### Finding the share of As replaced by P that gives CaAs3 (C2/m) its target density

For CaAs3 (C2/m), we are looking for the share of As replaced by P that gives a density of 4.677 g/cm³ within 0.100 g/cm³. Each run is an optB88-vdW calculation in CP2K 2026.2. Runs are only possible at 0, 16.7, 66.7, 83.3 and 100 %.

We started at 66.7 % and got 3.403 g/cm³. That is too low, and one run doesn't tell us which way to go, so we tried 0 % next. It gives 4.616 g/cm³. That is within the tolerance, so the search ends here after two runs.